The goal is a mean nearest-neighbour distance of 1.7418 Å, within 0.0010 Å, for ZnSiN2 (R3m). The setting to adjust is the pressure, and each run uses MS2 in VASP. You may choose from 0, 5, 10 and 15 GPa, and no other settings are possible.

We start at 0 GPa and obtain 1.7720 Å.

So far the result is too high, and it is known that pressure usually brings the atoms closer together. The search therefore continues with 5 GPa and obtains 1.7609 Å.

The last two runs, joined by a straight line, point to about 13.6 GPa. At 15 GPa, the nearest setting available, the result is 1.7422 Å.

At 15 GPa, with 1.7422 Å, the target of 1.7418 Å is met. The search took three runs.